Finding the pressure at which the elastic constant C44 of PdTe2 (CdI2 type) is 35.50 GPa, within 0.60 GPa, took several PBEsol calculations in VASP 6.6.1, which I describe below. I should add that I can only run the calculations at 0, 0.5, 1 and 2 GPa and at nothing in between.

My starting point was 0 GPa, and the result there was 32.56 GPa. Since the starting run sat at the extreme end of the range and its result was already too low, the search could only move the other way. I tried 0.5 GPa next and got 35.59 GPa. Since this lies within the tolerance, the search was complete after two runs. Interpolating between the runs, exactly 35.50 GPa would be reached at about 0.485 GPa.